Determination of the biaxial strain in the (10-10) plane at which MgMn5Se3S3 (P3m1) attains a prescribed density

The biaxial strain in the (10-10) plane at which the density of MgMn5Se3S3 (P3m1) attains 3.56 g/cm³, to within 0.01 g/cm³, is to be determined. For this purpose, calculations are carried out with PBE using VASP. The settings open to calculation are restricted to -3, -1.5, 0, +1.5 and +3 %.

A first calculation is made at 0 %, giving 3.60 g/cm³. The value obtained so far is too high. Since stretching a crystal usually lowers its density, the next run is made at +3 %, which gives 3.51 g/cm³. A straight line drawn through the last two points meets the target at about +1.3 %. The next run is carried out at the nearest available setting, +1.5 %, with the result 3.55 g/cm³. This value lies within the tolerance of the target, so the search is concluded after three runs.